**Searching crystals that contain antimony for a target minimum direct gap**

Among 17 crystals that contain antimony, I look for a minimum direct gap of 2.49 eV within 0.09 eV. Each candidate is calculated in turn with r2SCAN+rVV10 in the unnamed plane-wave code.

Each candidate's mean atomic mass is known in advance, as listed in the following table.

| candidate | structure | mean atomic mass (u) |
|---|---|---|
| GeBiSb3Te7 | P3m1 | 128.34 |
| ScGe2SbTe5 | P3m1 | 105.55 |
| Ge2BiSbTe5 | R3m | 123.78 |
| BSb | zinc blende | 66.28 |
| SnBiSbTe4 | C2/m | 137.12 |
| Ba2InSbO6 | P4/mmm | 60.72 |
| Ca4Sb2O | I4/mmm | 59.98 |
| Lu3YNi4Sb4 | P-43m | 111.30 |
| Sb2TeSe2 | R-3m | 105.81 |
| BiSbSe3 | R3m | 113.53 |
| Al3SbAsP | Imm2 | 51.43 |
| Ga4SbAsP2 | I-42m | 67.19 |
| La2BeSb2Te | P-6m2 | 109.66 |
| Bi5SbTe7Se2 | P3m1 | 147.85 |
| Li2BiSbO6 | R3 | 44.06 |
| Al3GaInSb5 | R3m | 87.43 |
| GeBiSbTe4 | R-3m | 130.54 |

Among crystals that contain antimony, a higher mean atomic mass has mostly gone with a smaller minimum direct gap in earlier results, and I rely on this to choose among the candidates.

A first calculation for Al3SbAsP yields 1.55 eV.

The result falls short of the target. I therefore choose Li2BiSbO6, whose mean atomic mass is lower at 44.06 u, and obtain 2.46 eV.

This crystal matches the target of 2.49 eV within the tolerance, so it is the one I was looking for. The search took two runs.